Among 8 crystals with the zinc-blende structure, we search for one with a minimum direct gap of 3.229 eV, within 0.100 eV. Candidates are calculated one at a time with PBEsol in the unnamed plane-wave code. Earlier calculations give the mean nearest-neighbour distance of each candidate, listed below.

| candidate | mean nearest-neighbour distance (Å) |
|---|---|
| ZnS | 2.319 |
| GaP | 2.355 |
| AlP | 2.369 |
| BP | 1.957 |
| BAs | 2.065 |
| SiC | 1.887 |
| BN | 1.561 |
| ZnO | 1.970 |

The choice is guided by earlier results for crystals with the zinc-blende structure: where the mean nearest-neighbour distance is larger, the minimum direct gap is mostly smaller.

The first candidate is SiC, with a minimum direct gap of 4.454 eV.

The result is too high. Next is BAs, whose mean nearest-neighbour distance is larger (2.065 Å), giving 3.251 eV.

With the target of 3.229 eV met within tolerance, this crystal ends the search. In total, two runs were made.